To find the biaxial strain in the (001) plane that brings the Fermi velocity of Fe2CoPd (P4/mmm) to 3.178 ×10⁵ m/s (tolerance 0.020 ×10⁵ m/s), we ran a series of PBE calculations in Quantum ESPRESSO. Only the settings -3.6, -2.4, -1.2 and 0 % are accessible in the present set of runs.

The first run, at 0 %, gives 3.446 ×10⁵ m/s. −1.2 % was tried next, because the first run, made at the end of the range of settings, gave a value that was too high and left candidates on one side only. It gave 3.345 ×10⁵ m/s.

From a straight line through the two most recent points, the target lies at roughly −3.2 %. At −3.6 %, the closest setting available, we obtain 3.060 ×10⁵ m/s. A straight line through the last two runs reaches the target at about −2.6 %. The nearest available setting, −2.4 %, gives 3.189 ×10⁵ m/s. This lies within the tolerance, and the search for 3.178 ×10⁵ m/s ended after four runs.

The runs described above are listed below in the order in which they were performed.

| strain (%) | mean Fermi velocity (×10⁵ m/s) |
|---|---|
| 0 | 3.446 |
| −1.2 | 3.345 |
| −3.6 | 3.060 |
| −2.4 | 3.189 |